At what biaxial strain in the (100) plane would the Fermi velocity of Ti2SiGe (Pmmm) reach 3.60 ×10⁵ m/s, within 0.01 ×10⁵ m/s? Calculations with PBE in FLEUR were used to find out. Only a fixed set of settings was available for the simulations: -2.4, -1.2, 0, +1.2 and +2.4 %.

The search began at -2.4 %, which gave 3.67 ×10⁵ m/s. The first run had used the setting at one end of the range, and its value came out too high. That left only settings on one side, so the next run used 0 %, which gave 3.60 ×10⁵ m/s. This matched 3.60 ×10⁵ m/s closely enough, and the search was complete.